Which of these 10 crystals that contain cobalt reaches a volume per atom of 7.8 Å³, to within 0.2 Å³? Candidates were calculated one by one, PBE in VASP 6.6.1.

Mean atomic mass is available for all candidates beforehand:

| candidate | mean atomic mass (u) |
|---|---|
| Co2SiSn (Imm2) | 66 |
| Co3Ni2Pd (P-3m1) | 67 |
| CoBC (P-6m2) | 27 |
| ZrCrCo (Amm2) | 67 |
| Tb2Co21C6 (Fm-3m) | 56 |
| SrCaCo2O4 (P4/mmm) | 39 |
| Ca2Co10Bi3 (R3m) | 86 |
| Al3Co2Ag (Cm) | 51 |
| Co2RuSi6 (Immm) | 43 |
| CoAgO2 (P6_3/mmc) | 50 |

Previous results for crystals that contain cobalt say that a higher mean atomic mass mostly means a larger volume per atom, at least within this group. The search relies on that.

The first run, for ZrCrCo, gives 14.4 Å³.

The result is too high. CoBC, whose mean atomic mass is 27 u and so lower, gives 7.8 Å³.

This crystal meets the target within the tolerance. Total: two runs.